Finding the share of In replaced by Al that gives a target mean nearest-neighbour distance for In4Sb2AsP (Pm)

Calculations with PBEsol in VASP were used to find the share of In replaced by Al at which the mean nearest-neighbour distance of In4Sb2AsP (Pm) is 2.65 Å, within 0.01 Å. Only 0, 37.5, 62.5, 87.5 and 100 % can be run, and nothing in between.

At 62.5 % the result is 2.52 Å. Below the target, and one run cannot tell which way to move. At 100 %: 2.47 Å. Since the last step went away from the target, a run at 0 % on the other side gives 2.64 Å. This meets the target within the tolerance. Total: three runs.